## Finding the pressure that gives Al4CuRh (P4/mmm) its wanted density

The task: find the pressure that gives Al4CuRh (P4/mmm) a density of 4.81 g/cm³, within 0.02 g/cm³. We use r2SCAN in VASP. The available runs use 0, 2.5, 5 and 10 GPa, and nothing lies in between.

The first run, at 0 GPa, gives 4.62 g/cm³. The current result is too low. Since pressure raises the density, the next run moves to 5 GPa, which gives 4.82 g/cm³. This meets the target of 4.81 g/cm³ within the tolerance, after two runs in total.